Identifying a crystal with a specified formation energy among crystals of space group P4/mmm

The aim is to find which of 8 crystals of space group P4/mmm has a formation energy of -2.478 eV/atom, within 0.090 eV/atom. The formation energy is calculated for one candidate at a time with r2SCAN in VASP. For each candidate, the mean nearest-neighbour distance is already known from earlier calculations and is shown in the table.

```json
[
  {"candidate": "CuPbPF", "mean nearest-neighbour distance (Å)": 2.2921},
  {"candidate": "CdPt", "mean nearest-neighbour distance (Å)": 2.8578},
  {"candidate": "CuPbS2", "mean nearest-neighbour distance (Å)": 2.6651},
  {"candidate": "Cd2SO", "mean nearest-neighbour distance (Å)": 2.5252},
  {"candidate": "HfAlC2", "mean nearest-neighbour distance (Å)": 2.2294},
  {"candidate": "Ti2TaAlRu4", "mean nearest-neighbour distance (Å)": 2.6619},
  {"candidate": "TaNbCN", "mean nearest-neighbour distance (Å)": 2.2155},
  {"candidate": "La2LuAlO6", "mean nearest-neighbour distance (Å)": 2.1019}
]
```

For crystals of space group P4/mmm, earlier results indicate that the formation energy is mostly higher when the mean nearest-neighbour distance is larger. This rule guided the next choice. The first calculation is for CdPt and gives -0.382 eV/atom. Since the value is too high, the next candidate should have a smaller mean nearest-neighbour distance. CuPbPF (2.2921 Å) is chosen and gives -0.672 eV/atom. Too high a value calls for a smaller mean nearest-neighbour distance. The next candidate, TaNbCN with 2.2155 Å, gives -0.894 eV/atom. The value is above the target, and La2LuAlO6, with a smaller mean nearest-neighbour distance of 2.1019 Å, is tried next. It gives -3.497 eV/atom. Based on the results and the rule used to guide the search, the crystal sought should have a mean nearest-neighbour distance between 2.1019 Å and 2.2155 Å. None of the remaining candidates falls within these limits, so the search was stopped. The nearest value came from La2LuAlO6 (-3.497 eV/atom).